This search goes through 13 crystals of space group I-42d to find one with a band gap of 3.6 eV within 0.1 eV. Candidates are calculated one by one using LDA in Quantum ESPRESSO 7.5. For each candidate, the volume per atom is known from previous calculations:

\begin{tabular}{lr}
\hline
candidate & volume per atom (Å³) \\
\hline
LiGaTe2 & 28.1 \\
CuBSe2 & 16.1 \\
GaAgTe2 & 29.0 \\
AgBS2 & 15.3 \\
GaAlN2 & 10.7 \\
ZnGeP2 & 19.2 \\
LiBS2 & 14.0 \\
Be2TeSe & 18.8 \\
AlAuSe2 & 23.2 \\
CdGeP2 & 21.6 \\
CaGeN2 & 12.6 \\
AlCuSe2 & 20.7 \\
LiPN2 & 9.1 \\
\hline
\end{tabular}

The choice is guided by what earlier results show for crystals of space group I-42d: where the volume per atom is larger, the band gap is mostly smaller.

Our first candidate, GaAlN2, gives a band gap of 3.1 eV. The value is below the target, so we go to a smaller volume per atom. LiPN2, with 9.1 Å³, gives 3.6 eV. That matches the target within the tolerance, and the search ends with this crystal.